## Screening of crystals that contain indium for a specified maximum zone-centre phonon frequency without LO shift

Which of 15 crystals that contain indium comes to a maximum zone-centre phonon frequency without LO shift of 615.9 cm⁻¹, within 20.0 cm⁻¹, was determined through successive r2SCAN+D4 calculations in the unnamed plane-wave code, one candidate per run. The mean atomic mass of each candidate is already known and is listed in the following table.

| candidate | structure | mean atomic mass (u) |
|---|---|---|
| GaInSe2 | P6_3mc | 86 |
| GaInN2 | P-4m2 | 53 |
| InCuSe2 | P6_3/mmc | 84 |
| Mg2InAgS4 | I-42m | 50 |
| LiInSe2 | I-42d | 70 |
| InB3As4 | P-43m | 56 |
| GaInSeS | P3m1 | 74 |
| InAlN2 | P3m1 | 42 |
| AlIn3BiAs3 | Amm2 | 101 |
| Na2InAgO2 | I4mm | 50 |
| Ga3InAs4 | P-43m | 78 |
| LiMg2InS4 | I-42m | 37 |
| CuInS2 | P6_3/mmc | 61 |
| InP | wurtzite | 73 |
| In2Te5 | I4/m | 124 |

Among crystals that contain indium, a higher mean atomic mass has in earlier results mostly gone with a lower maximum zone-centre phonon frequency without LO shift, which served as a guide in choosing the next candidate.

The search begins with GaInN2, which gives 636.9 cm⁻¹. As the value is above the target, InB3As4 is chosen next for its higher mean atomic mass of 56 u, and it gives 605.5 cm⁻¹. Its result meets the target of 615.9 cm⁻¹ within the tolerance, which identifies it as the crystal sought.